### In search of the right share of In replaced by Al: the lattice parameter c of In3P2N (Pm)

My question here is simple: what share of In replaced by Al brings the lattice parameter c of In3P2N (Pm) to 9.209 Å, give or take 0.040 Å? To find out, I ran PBEsol calculations in SIESTA 5.4.2. I could only run the calculations at 0, 33.3, 66.7, 83.3 and 100 %, so the answer has to come from those settings.

The first calculation, at 83.3 %, comes out at 9.034 Å.
That is too low, and one run does not tell me which way to go, so I tried 66.7 % next. It gives 9.184 Å.
This falls within the tolerance, and I stopped there.